Using LDA in GPAW, the volume per atom is calculated for one candidate after another, in order to find which of 11 crystals that contain cobalt reaches 12.38 Å³ within 0.10 Å³.

The following table gives the mean atomic mass of all candidates, as known beforehand.

| candidate | structure | mean atomic mass (u) |
|---|---|---|
| Co7Ge4 | P-6m2 | 63.91 |
| CoPd | Pmma | 82.68 |
| Co2Ru | Amm2 | 72.98 |
| Co2NiGe2 | P3m1 | 64.36 |
| FeCoPb2O6 | Fm-3m | 62.52 |
| CoRh | Fd-3m | 80.92 |
| ZrCo2Si2 | I4/mmm | 53.05 |
| CrGaCo2 | Heusler | 59.90 |
| Ca2FeCoO6 | Fm-3m | 29.09 |
| BeGaCo2 | Heusler | 49.15 |
| MnCoSb | half-Heusler | 78.54 |

Since earlier results for crystals that contain cobalt show that a higher mean atomic mass mostly accompanies a larger volume per atom, this relation serves as a guide in choosing among the candidates. The first crystal calculated is CrGaCo2, with a result of 10.98 Å³. The value is too low. Taking Co2Ru next, whose mean atomic mass is 72.98 u and thus higher, gives 10.99 Å³. Since the value is too low, a candidate with a higher mean atomic mass is chosen, namely CoPd (82.68 u). The calculation gives 12.35 Å³. This crystal therefore satisfies the condition, and the search ends after three runs.